Which pressure gives NaS (P-62m) a lattice parameter a of 7.551 Å, within 0.008 Å? We answer this with PBE+D3 calculations in Quantum ESPRESSO. Here the calculation accepts only a few settings, namely 0, 0.5, 1 and 2 GPa.

The first run, at 0 GPa, gives 7.592 Å.
The value so far is too high. Since pressure usually shortens the lattice parameters, we move to 1 GPa, which gives 7.509 Å.
A straight line through the last two runs reaches the target at about 0.49 GPa. The nearest available setting is 0.5 GPa, which gives 7.549 Å.
That value lies close enough to the target, 7.551 Å, and we stop after three runs.